This search goes through 10 crystals of space group Pm that contain arsenic looking for a density of 5.49 g/cm³ (tolerance 0.06 g/cm³). Each candidate is calculated on its own, using PBEsol in Quantum ESPRESSO.

For guidance, the mean atomic mass of each candidate, already known:

```
candidate      mean atomic mass (u)
Ga2In2SbAs3                    89.5
AlGa2InSb2As2                  84.3
Ga4Sb2AsP                      78.5
Al3GaSb2As2                    68.0
Al3InAsN3                      39.1
Al3SbAs3P                      57.3
AlGa4In3As8                    78.1
Al4Sb2AsP                      57.2
Al2Ga2AsP3                     45.2
Al3GaSbAs2P                    56.7
```

Among crystals of space group Pm that contain arsenic, a higher mean atomic mass mostly goes with a higher density in earlier results. We use that to guide the choice.

Al3GaSbAs2P goes first and gives 3.99 g/cm³. That falls short. Trying a higher mean atomic mass with Ga2In2SbAs3 (89.5 u) gives 5.53 g/cm³. That settles it: this is the crystal we were looking for.